**On the strain along [001] under uniaxial stress required for a prescribed density of ZrHf5CN5 (Cm)**

The target is a density of 12.51 g/cm³ for ZrHf5CN5 (Cm), within 0.01 g/cm³. The corresponding strain along [001] under uniaxial stress is located by a sequence of r2SCAN calculations in the unnamed code. The available runs are restricted to -2.4, -1.6, -0.8 and 0 %, and no intermediate settings can be computed.

A first calculation at 0 % gives 12.47 g/cm³.

The current value is too low. It is known that stretching a crystal usually lowers its density. The search therefore moves to −1.6 %, which yields 12.56 g/cm³.

A linear estimate from the last two runs gives about −0.71 %. Since −0.8 % is the nearest available setting, it is used next, yielding 12.51 g/cm³.

The target, 12.51 g/cm³, is thus reached within the tolerance after three runs.